I look for a minimum direct gap of 2.736 eV, within 0.080 eV, among 10 crystals that contain arsenic. Each candidate is calculated separately with PBE in CP2K.

From previous calculations, the candidates have the following formation energies:

| candidate | structure | formation energy (eV/atom) |
|---|---|---|
| AlIn2AsP2 | I-4m2 | −0.3532 |
| Li3AlMo2As2O14 | P-1 | −1.8547 |
| MgSnAs2 | I-42d | −0.2822 |
| Al3In2SbAs4 | R3m | −0.3131 |
| Ga3In2As2P3 | Cm | −0.3301 |
| Al2SbAs | C222 | −0.3299 |
| Al4AsP3 | R3m | −0.6165 |
| ScAl2Ga3As6 | P3m1 | −0.4745 |
| Al4In3As3P4 | R3m | −0.4097 |
| LiZr2AsO6 | P4/mmm | −2.0787 |

Previous results for crystals that contain arsenic link formation energy and minimum direct gap. Those with a higher formation energy mostly have a smaller minimum direct gap, and I choose on that basis.

I start with Al2SbAs. Its minimum direct gap comes out at 1.197 eV. That is below the target. Next is Li3AlMo2As2O14, with a lower formation energy of −1.8547 eV/atom. Result: 2.724 eV. So this is the one, and I stop here.